At which strain along [1-100] under uniaxial stress does the density of Al2Ga3Sb5 (R3m) reach 4.887 g/cm³, within 0.005 g/cm³? This is answered here by calculations with MACE-MPA-0 in MACE 0.3.16. The runs were limited to -1.5, 0, +1.5 and +3 %, and any answer has to be chosen from among these settings.

At 0 %, the starting point, the result is 4.851 g/cm³.

Because stretching a crystal usually lowers its density, a result that is too low tells us which side to search on. The next run uses -1.5 % and gives 4.884 g/cm³.

This meets the target within the tolerance, and the search stops after two runs.